Which of 12 crystals of space group F-43m has a bulk modulus of 94.8 GPa, within 6.0 GPa? To answer this, the candidates are calculated one at a time with PBE in GPAW.

For each candidate, the volume per atom is already known from earlier calculations. The following table gives these values.

| candidate | volume per atom (Å³) |
|---|---|
| NaGaCd2 | 22.353 |
| TiSiO4 | 21.130 |
| ZrSiO4 | 23.767 |
| NbMnAlCo | 13.153 |
| TaMnAlRh | 14.210 |
| YZnAlPd | 18.274 |
| SiPbO4 | 24.807 |
| TaMnAlCo | 13.160 |
| MnGaFePt | 13.425 |
| MgZnIn4O8 | 13.173 |
| HfSiO4 | 23.765 |
| LaMgAlAu | 23.269 |

Earlier work on crystals of space group F-43m gives a rule. A larger volume per atom mostly means a lower bulk modulus. The search follows this rule.

The search begins with MgZnIn4O8, which gives 134.1 GPa. The value is too high. So the search moves to a larger volume per atom. The next candidate is YZnAlPd (18.274 Å³), which gives 93.3 GPa. This crystal fits. Two runs were made in all.